The target is a Young's modulus of 84 GPa with a tolerance of 10 GPa, among 10 crystals that contain nitrogen. Calculations use PET-MAD-S 1.6 in UPET, one candidate at a time. Each candidate's formation energy is already available from earlier calculations, as shown here.

| candidate | structure | formation energy (eV/atom) |
|---|---|---|
| ZrMoCN | R3m | -0.85 |
| ScAlGaN3 | C2/c | -1.25 |
| Y2In5N7 | R-3m | -0.55 |
| Ta2NbN3 | P-62c | -1.30 |
| YSc4AlN6 | P2/m | -1.95 |
| TaN | rock salt | -0.98 |
| HfTi2CN2 | I4mm | -1.71 |
| Ca3Zr2HfN6 | C2/m | -1.81 |
| Ti3CN2 | P-3m1 | -1.71 |
| AlIn5SbAs3N2 | P1 | -0.19 |

In earlier results on crystals that contain nitrogen, the Young's modulus was mostly lower for those with a higher formation energy. This trend guides the choice. The search starts with Ca3Zr2HfN6, which yields 317 GPa. The value is too high. Moving to a higher formation energy, we take Y2In5N7, whose formation energy is -0.55 eV/atom, and obtain 244 GPa. The last result is above the target, so AlIn5SbAs3N2 follows, whose formation energy of -0.19 eV/atom is higher. It yields 81 GPa. This crystal is the match, and the search concludes.